The in-plane stress of Na2TaNbO6 (R3) is to be brought to -4.036 GPa, within 0.700 GPa, by choosing the biaxial strain in the (0001) plane. The calculations use VASP with PBE. Calculations can be done at -3, -1.5, +1.5 and +3 % and at no other setting.

Starting at +1.5 %, the result is 3.286 GPa.

It is known that more stretching needs more tensile stress. With the current value too high, the search continues at -1.5 %, which yields -3.829 GPa.

With -3.829 GPa at -1.5 %, the target of -4.036 GPa is met after two runs.